# Selecting from crystals that contain indium by effective hole mass

Among 16 crystals that contain indium, we look for one whose effective hole mass equals 1.419 mₑ to within 0.050 mₑ. The effective hole mass is calculated with r2SCAN+D4 in the unnamed plane-wave code, one candidate after another.

From earlier calculations we already know the band gap of each candidate, as listed in the following table.

```
candidate,band gap (eV)
MgIn2O4 (spinel),2.637
In6TeSe2S3 (Cm),0.961
Ga3InSe4 (P2_1/m),1.228
In2SeS (P-6m2),0.994
GaInSe2 (P6_3mc),0.956
InCuSe2 (P6_3/mmc),0.637
InAg2BS4 (I-4),1.504
Ga2In5P7 (R3m),0.999
InS (C2/m),1.607
AlIn2AsP2 (P3m1),1.169
In2AsP (I-42d),0.601
Al2In3P5 (I-4m2),1.661
In4TeSe2S (Pm),0.864
In3AsP2 (I-4m2),0.739
AlIn3O6 (Cm),1.843
AlGa2InO6 (Cm),2.998
```

Since earlier results for crystals that contain indium mostly pair a larger band gap with a larger effective hole mass, we can use the band gap to steer the search among these candidates.

The first candidate is InCuSe2, and the calculation gives an effective hole mass of 0.657 mₑ. Since the value is too low, the search turns to a larger band gap, choosing Ga3InSe4 (1.228 eV). It gives 0.303 mₑ. The rule of thumb fails for Ga3InSe4, whose result lies further from the target, and this reminds us that the band gap is not the only influence. We carry on with the search. As the last result is too low, we pick MgIn2O4, whose band gap of 2.637 eV is larger, and find 1.420 mₑ. This crystal thus meets the target of 1.419 mₑ within the tolerance, and the search is complete after three runs.